The biaxial strain in the (0001) plane at which Al3AsP2 (P3m1) reaches a target volume per atom

For Al3AsP2 (P3m1), we search for the biaxial strain in the (0001) plane that gives a volume per atom of 21.990 Å³ within 0.040 Å³. The calculations use PBE in VASP 6.6.1. Calculations are possible at 0, +0.8, +1.6 and +2.4 % and at no intermediate or further settings.

The first run, at +2.4 %, gives 22.509 Å³. So far the result is too high, and stretching a crystal usually gives it more volume. The search therefore continues with +0.8 % and obtains 21.977 Å³. The value falls within the tolerance, and the search concludes here.